Target: an entropy at 298 K of 40.3 J/(K·mol of atoms) for MgAgSb (half-Heusler), with a tolerance of 0.2 J/(K·mol of atoms). The setting to vary is the share of Sb replaced by Bi, and the calculations use PBEsol in VASP 6.6.1. Only the settings 0, 25, 50, 75 and 100 % are available, so the search is limited to these values.

The search opens with a run at 50 %, which gives 41.4 J/(K·mol of atoms). Too high so far. To learn which way to move, we add a run at 75 %, which gives 42.4 J/(K·mol of atoms). Following a straight line through the two latest results, the target should lie near 22 %. The run at 25 %, the nearest setting, gives 40.4 J/(K·mol of atoms). The value lies within the tolerance of the target, so no further runs are needed.